Search among 11 crystals that contain sulfur for a density of 7.7 g/cm³, tolerance 0.1 g/cm³. Each candidate run separately with GFN1-xTB in tblite.

Each candidate's mean atomic mass is already available. Here it is.

| candidate | structure | mean atomic mass (u) |
|---|---|---|
| TiS2 | Pa-3 | 37.33 |
| ZrW3Se4S4 | P3m1 | 90.57 |
| Ti2SeS | Imm2 | 51.69 |
| Zr3HfS8 | P1 | 59.05 |
| TaWMo2S8 | P3m1 | 67.76 |
| ZrMo2S6 | Cm | 52.83 |
| NbW3SeS7 | P3m1 | 78.98 |
| WMoSeS3 | P3m1 | 75.82 |
| WMoSe2S2 | Pm | 83.64 |
| W2SeS3 | R3m | 90.47 |
| Nb2Mo2Se3S3 | Pm | 71.08 |

Earlier results on crystals that contain sulfur: mean atomic mass and density mostly rise together. A higher mean atomic mass usually means a higher density. This guides which candidate to try.

First calculation, Zr3HfS8: 4.6 g/cm³. Too low a result points to a higher mean atomic mass, and ZrW3Se4S4, at 90.57 u, is calculated next, yielding 7.9 g/cm³. From the last two results, a straight line points to a mean atomic mass of about 88.66 u. Ran W2SeS3 (90.47 u): 8.7 g/cm³. Result for W2SeS3 went the wrong way. Mean atomic mass alone does not decide it. Continuing. Over target, so lower mean atomic mass next. Candidate WMoSe2S2, mean atomic mass 83.64 u. Result: 7.6 g/cm³. This crystal is the one we wanted. Search done after four runs.